Among 13 films that contain indium, I'm looking for one whose ionisation energy comes to 5.60 eV, within 0.05 eV. Method: HSE06+D3(BJ) in VASP 6.6.1, one candidate per run. The geometries used here were relaxed with r2SCAN first.

For each candidate, the band gap from earlier calculations is as follows.

| candidate | crystal structure | film | band gap (eV) |
|---|---|---|---|
| InAs(10-10) | wurtzite | 7.4 Å | 1.46 |
| In3AsPN(010) | Cm | 8.1 Å | 1.57 |
| AlIn2SbAs2(100) | Imm2 | 8.7 Å | 1.62 |
| Al2InSb2As(010) | Cm | 6.6 Å | 0.82 |
| Ga3In2As4P(11-20) | R3m | 8.2 Å | 1.77 |
| In2SbP(11-20) | P3m1 | 8.9 Å | 1.65 |
| GaIn2Sb2As(010) | Imm2 | 6.6 Å | 0.58 |
| In3P2N(11-20) | P3m1 | 5.9 Å | 1.35 |
| Ga2InSbAs2(11-20) | P3m1 | 6.4 Å | 0.89 |
| In3Sb2As(100) | I-4m2 | 6.8 Å | 0.76 |
| Al2GaIn2P5(11-20) | R3m | 4.0 Å | 2.79 |
| InGaZnO4(11-20) | R3m | 8.2 Å | 3.04 |
| GaIn2SbAs2(010) | Imm2 | 12.9 Å | 1.15 |

The choice leans on earlier results for films that contain indium, where a larger band gap has mostly meant a higher ionisation energy.

1. The first run is for Ga2InSbAs2(11-20): 5.31 eV.
2. Too low. Going to a larger band gap, I picked In3P2N(11-20) (1.35 eV), which gives 5.59 eV.

That matches the target of 5.60 eV, and the search is done after two runs.